Screening crystals that contain hafnium for a given density

The task is to find a density of 13.827 g/cm³, within 0.300 g/cm³, among 8 crystals that contain hafnium. Candidates are calculated one at a time using PBE in the unnamed code.

For every candidate, the mean atomic mass is known beforehand and given below.

| candidate | structure | mean atomic mass (u) |
|---|---|---|
| HfTa2CrW2 | C2/m | 160.01 |
| KHf2BiO6 | C2/m | 70.11 |
| Zr2Hf2CN3 | Cmmm | 74.18 |
| Hf2Nb4C3 | C2/m | 84.96 |
| HfTiV2O8 | P2 | 38.02 |
| HfSe2 | P4_2/nmc | 112.14 |
| HfSn3S8 | I-42m | 65.92 |
| HfTaN2 | P-3m1 | 96.86 |

Candidates are chosen using a trend seen in earlier results for crystals that contain hafnium. Those with a higher mean atomic mass mostly show a higher density.

The first result, for KHf2BiO6, is 6.259 g/cm³. This is too low, so the next candidate has a higher mean atomic mass: HfTa2CrW2, with 160.01 u. It gives 15.303 g/cm³. This is too high, so the next candidate has a lower mean atomic mass: HfTaN2, with 96.86 u. It gives 13.963 g/cm³. The result for HfTaN2, 13.963 g/cm³, is close enough to 13.827 g/cm³. That ends the search after three runs.